Among 10 crystals that contain zinc, we look for a Young's modulus of 90.5 GPa, within 1.0 GPa, and run Stillinger-Weber in LAMMPS on one candidate at a time.

Previous calculations supply the mean nearest-neighbour distance for each candidate, listed here.

```
candidate,mean nearest-neighbour distance (Å)
ZnCdHg4Se6 (Cm),2.5574
Zn3TeS2 (Cmc2_1),2.4144
ZnHgSe2 (P3m1),2.4970
Zn3Cd3Te2Se2S2 (Pm),2.4889
ZnHgS2 (Pmn2_1),2.3943
Zn4Te2SeS (P1),2.4711
Zn6TeSe3S2 (C2),2.4150
Zn2CdHgSe4 (Pm),2.4951
ZnHg3Se4 (P-43m),2.5379
Zn8TeSe3S4 (P3m1),2.4023
```

Among crystals that contain zinc, a larger mean nearest-neighbour distance mostly goes with a lower Young's modulus, according to earlier results. The search uses this to pick the next candidate. For Zn4Te2SeS, the first candidate, we obtain a Young's modulus of 86.8 GPa. The value falls short, so we move to Zn6TeSe3S2, with a smaller mean nearest-neighbour distance of 2.4150 Å. It returns 87.1 GPa. The result falls short of the target. We therefore pick Zn8TeSe3S4, whose mean nearest-neighbour distance is smaller at 2.4023 Å, and obtain 90.3 GPa. This crystal is the one the search looks for, so it ends here.